## Search for the biaxial strain in the (0001) plane at which MgZnO2 (P3m1) reaches a target minimum optical phonon frequency

The biaxial strain in the (0001) plane at which the minimum optical phonon frequency of MgZnO2 (P3m1) equals 135.31 cm⁻¹ within 0.60 cm⁻¹ is sought. Calculations are carried out with PET-OMat-S in UPET. Runs are restricted to the settings -1, 0, +1 and +2 %.

The search is started at 0 %, where 131.64 cm⁻¹ is found.
This value is below the target. Since the direction of the required change cannot be inferred from a single run, a second run is made at +2 %, which gives 138.19 cm⁻¹.
A linear estimate places the target at about +1.1 %. Since +1 % is the nearest setting available, the next run is made there, with a result of 135.34 cm⁻¹.
This result is accepted as within the tolerance, and the search is concluded.

The runs described in this section are collected below in the sequence in which they were made.

```
strain (%)  min. optical phonon at Γ (cm⁻¹)
0                                    131.64
2                                    138.19
1                                    135.34
```